Searching crystals of space group C2/m for a target formation energy

The aim is to find, among 10 crystals of space group C2/m, one with a formation energy of -0.6464 eV/atom, to within 0.0900 eV/atom. Candidates are calculated one after another with PBEsol, using Quantum ESPRESSO 7.5. The mean atomic mass of each candidate is already known and is listed below.

```
candidate   mean atomic mass (u)
Zr2Ti2NbN5                    44
BaNi2As2                      81
Ca4RhIrO8                     42
Na3ScIn2S6                    45
MgZn3W4N8                     67
Hf3VO8                        60
Na3Ti2CoO6                    27
Ti2TaNbO8                     41
YSc4InN6                      39
Cu5Pt                         85
```

To choose among the candidates, we use what earlier results show for crystals of space group C2/m: a higher mean atomic mass mostly comes with a higher formation energy.

1. Candidate 1 is Ti2TaNbO8. The calculation gives -2.9175 eV/atom.
2. Since the value lies below the target, we take Cu5Pt, whose mean atomic mass is higher at 85 u. Its result is -0.0689 eV/atom.
3. A straight line through the last two results puts the target at a mean atomic mass of about 76 u. Of the crystals left, BaNi2As2 comes nearest, at 81 u, and gives -0.6670 eV/atom.

The calculation for BaNi2As2 gives -0.6670 eV/atom, which meets the target. This took three runs.